**A target band gap among crystals of two elements**

The task is to find, among 12 crystals of two elements, a crystal with a band gap of 0.79 eV, to within 0.10 eV. Each candidate is calculated separately with HSEsol in VASP. Before the calculations, each structure was relaxed using r2SCAN.

For guidance we use the mean atomic mass, which is known for all candidates:

```json
[
  {"candidate": "Ge3P4", "structure": "P-43m", "mean atomic mass (u)": 48.83},
  {"candidate": "CdSe", "structure": "zinc blende", "mean atomic mass (u)": 95.69},
  {"candidate": "Ag2Te", "structure": "Cmcm", "mean atomic mass (u)": 114.45},
  {"candidate": "RuSb2", "structure": "Pnnm", "mean atomic mass (u)": 114.86},
  {"candidate": "Si3Ge", "structure": "Pmma", "mean atomic mass (u)": 39.22},
  {"candidate": "TaRh", "structure": "P4/mmm", "mean atomic mass (u)": 141.93},
  {"candidate": "Si3Sn", "structure": "P3m1", "mean atomic mass (u)": 50.74},
  {"candidate": "CrF2", "structure": "P2_1/c", "mean atomic mass (u)": 30.00},
  {"candidate": "SiGe", "structure": "P-3m1", "mean atomic mass (u)": 50.36},
  {"candidate": "In2O3", "structure": "R-3c", "mean atomic mass (u)": 55.53},
  {"candidate": "Ga2O3", "structure": "R-3c", "mean atomic mass (u)": 37.49},
  {"candidate": "Ge5Sn", "structure": "P3m1", "mean atomic mass (u)": 80.31}
]
```

The search is guided by earlier results for crystals of two elements: where the mean atomic mass is higher, the band gap is mostly smaller. For CdSe, the first candidate, the calculation gives 1.38 eV. The result exceeds the target. We pick a crystal with a higher mean atomic mass, Ag2Te at 114.45 u, and obtain 0.85 eV. The result for Ag2Te is 0.85 eV. This meets the target, and the search is complete.